The aim of this part of the work was to locate the biaxial strain in the (001) plane for which the density of BiS2 (C2/m) equals 6.34 g/cm³ within a tolerance of 0.02 g/cm³. The calculations were carried out with PBE+D3(BJ) in VASP 6.6.1. Since runs are possible only at -2, -1, 0, +1 and +2 %, the answer is restricted to these values.

Starting at 0 %, we obtain 6.51 g/cm³.

It is known that stretching a crystal usually lowers its density. As the current result was too high, this pointed to +2 % as the next setting, and the run there gave 6.35 g/cm³. The result is thus within the tolerance, and the search concluded after two runs in total.